## A target lattice parameter a among crystals of space group P3m1 that contain tellurium

The goal is to find, among 11 crystals of space group P3m1 that contain tellurium, a crystal with a lattice parameter a of 4.634 Å. A deviation of 0.030 Å is accepted. The lattice parameter a of each candidate is computed separately with r2SCAN+D4 in VASP 6.6.1. The table below lists the mean atomic mass of each candidate, which is already known.

| candidate | mean atomic mass (u) |
|---|---|
| ZnCdTe2 | 108.2 |
| Ga4TeSeS2 | 68.7 |
| Mg3Te2Se | 67.8 |
| MgHgTe2 | 120.0 |
| Zn4Te3Se | 90.4 |
| Al4TeSeS2 | 47.3 |
| Mg4Te3Se | 69.9 |
| MgZn3Te4 | 91.4 |
| Cd2HgTe3 | 134.7 |
| MgCd2Te3 | 105.3 |
| Cd6TeSe3S2 | 91.9 |

Among crystals of space group P3m1 that contain tellurium, a higher mean atomic mass mostly goes with a larger lattice parameter a. The search uses this rule to choose the next candidate.

The calculation for MgHgTe2 comes first. It yields 4.597 Å.

This is too low. A crystal with a higher mean atomic mass is next: Cd2HgTe3, with 134.7 u. It gives 4.627 Å.

This matches the target of 4.634 Å within the tolerance. It is the crystal that was sought.